Calculations with PBE+D3(BJ) in the unnamed code serve to find the biaxial strain in the (100) plane that brings the mean nearest-neighbour distance of AgSbCl4 (C2/m) to 2.6798 Å, to within 0.0006 Å. Calculations are available only at 0, +1, +2 and +3 %, so the answer must be chosen from these settings.

At 0 %, the starting point, the result is 2.6760 Å. Because stretching a crystal usually moves its atoms apart, a value that is too low calls for a move to +1 %. That setting gives 2.6795 Å. The result is within the tolerance, which ends the search after two runs.